Calculations with PBE, run in VASP, are used to locate the biaxial strain in the (0001) plane at which the in-plane stress of Ni2Ge (P6_3/mmc) comes to 6.87 GPa, with a tolerance of 0.80 GPa. Calculations are available at -2, -1, +1 and +2 % and at no other settings.

A first calculation is made at −2 % and returns −8.43 GPa. It is known that more stretching needs more tensile stress. Given a value that is too low, the search turns to +1 %, where the result is 3.77 GPa.

Fitting a straight line to the last two runs gives an estimate of about +1.8 % for the target. With +2 % as the nearest available setting, the result is 7.21 GPa. The target of 6.87 GPa is thereby met within the tolerance, after three runs in all.